### Exercise: searching crystals of three elements for a wanted maximum zone-centre phonon frequency without LO shift

We have 12 crystals of three elements. We look for one with a maximum zone-centre phonon frequency without LO shift of 354.3 cm⁻¹, within 40.0 cm⁻¹. Each candidate is calculated separately with r2SCAN, using the unnamed code.

Start with what is known. Earlier calculations give the following mean nearest-neighbour distances for the candidates.

```
candidate,structure,mean nearest-neighbour distance (Å)
Rh2WMo,P4/mmm,2.731
ZrSiN2,P4/mmm,2.243
Zn2CdSe3,Imm2,2.483
Li2PtH6,Fm-3m,1.793
Sc5InN6,P-3m1,2.255
Zn5Cd2S7,R3m,2.357
Cu2AgRh,P3m1,2.576
Al7Sb6As,R3m,2.625
Si3CO8,C2,1.516
Hg2SeS,P3m1,2.605
YAlO3,R32,2.007
BaTiO3,cubic perovskite,2.162
```

To choose, we look at earlier results for crystals of three elements. There, a lower maximum zone-centre phonon frequency without LO shift mostly goes with a larger mean nearest-neighbour distance.

The first candidate is YAlO3. Its maximum zone-centre phonon frequency without LO shift comes out as 716.3 cm⁻¹. We are too high. A crystal with a larger mean nearest-neighbour distance should help. ZrSiN2 has 2.243 Å and gives 522.2 cm⁻¹. The last two results define a straight line. On it, the target falls at a mean nearest-neighbour distance of about 2.447 Å. Zn2CdSe3 comes closest, with 2.483 Å, and gives 216.3 cm⁻¹. A linear estimate from the last two results gives a mean nearest-neighbour distance of about 2.375 Å. Among the crystals left, Zn5Cd2S7 is nearest, at 2.357 Å. There we get 345.8 cm⁻¹. This crystal meets the target of 354.3 cm⁻¹. We stop after four runs.